Finding a crystal with a given band gap among crystals of space group Imma

This example searches among 14 crystals of space group Imma. The goal is a band gap of 4.74 eV, within 0.20 eV. Each run calculates one candidate with SCAN in VASP. The atomic positions and cells had already been relaxed with PBEsol. The mean atomic mass is known in advance for each crystal. Here are the values.

| candidate | mean atomic mass (u) |
|---|---|
| Pb4Se3S | 137 |
| PtSnS4 | 74 |
| MgAlGaO4 | 26 |
| MgAl2O4 | 20 |
| CaTa2SnO7 | 58 |
| LaZn2 | 90 |
| SiGe4 | 64 |
| Pb4SeS3 | 125 |
| CdCuAg | 95 |
| CaZn2 | 57 |
| LaAlO3 | 43 |
| Pb2TeS | 144 |
| MgGaInO4 | 39 |
| ZnCuAg | 79 |

To choose, we look at earlier results for crystals of space group Imma. There, a smaller band gap mostly goes with a higher mean atomic mass.

The first candidate is CaTa2SnO7. Its band gap comes out as 1.17 eV.

The result lies below the target. So we turn to MgAl2O4, which has a lower mean atomic mass of 20 u. Its value is 5.53 eV.

By a linear estimate, the target needs a mean atomic mass of about 27 u. The nearest crystal left is MgAlGaO4, with 26 u. Its value is 4.61 eV.

So this is the crystal we wanted. The search took three runs.